### Search among crystals that contain aluminium for a given minimum direct gap

Aim: find which of 12 crystals that contain aluminium has a minimum direct gap of 1.6 eV, within 0.1 eV. The minimum direct gap is calculated with LDA in SIESTA, one candidate at a time. These calculations start from structures relaxed with another method, PBEsol. The candidates, with their known mean atomic mass:

```
candidate,mean atomic mass (u)
SrHfAl2O6 (P4/mmm),42
GaAlN2 (P4/mmm),31
Al5GaN6 (P31m),24
Al3Ga3In2N8 (Pm),39
ScAlN2 (Pna2_1),25
AlGaIn4N6 (P3m1),53
Y2AlN3 (R3),41
AlIn2N3 (R3),50
SrZrAl2O6 (Imm2),33
AlInSn2O6 (R3),48
ScAl2GaN4 (P4mm),28
AlGa2P3 (P3m1),43
```

Among crystals that contain aluminium, a higher mean atomic mass mostly goes with a smaller minimum direct gap, according to earlier results. We use this to choose the next candidate.

The search starts with AlGaIn4N6. Result: 0.3 eV. The last result is too low, so the search moves to a lower mean atomic mass. SrHfAl2O6 (42 u) gives 2.7 eV. A straight line through the last two results puts the target at a mean atomic mass of about 47 u. Closest among those left is AlInSn2O6 (48 u), which gives 1.6 eV. This crystal meets the target. The search is complete.